# Locating a crystal with a set band gap among crystals that contain magnesium

Of 11 crystals that contain magnesium, which reaches a band gap of 4.417 eV, within 0.200 eV? Calculations with r2SCAN+D3(BJ) in VASP answer this, one candidate at a time. All calculations used structures relaxed earlier with PBEsol.

Known mean atomic mass of the candidates:

| candidate | structure | mean atomic mass (u) |
|---|---|---|
| Mg3Ga | I4/mmm | 36 |
| KMg2BO3F2 | R32 | 21 |
| MgSe | wurtzite | 52 |
| Mg5ZnBiAsP2 | Amm2 | 53 |
| MgZn3S4 | P3m1 | 44 |
| Mg6ZnO7 | C2/m | 23 |
| MgCdTe2 | P3m1 | 98 |
| SrMg2 | P6_3/mmc | 45 |
| Mg5ZnO6 | P-3m1 | 24 |
| Mg2Ag4SiGeTe8 | C2 | 100 |
| Mg4SbNCl2 | I-4m2 | 38 |

The choice is guided by earlier results for crystals that contain magnesium: a higher mean atomic mass usually comes with a smaller band gap. The first candidate is KMg2BO3F2, with a band gap of 5.017 eV. The value lies above the target, so Mg5ZnO6 is chosen for its higher mean atomic mass, 24 u. It yields 4.244 eV. The result is within the tolerance. This crystal is the one sought, found after two runs.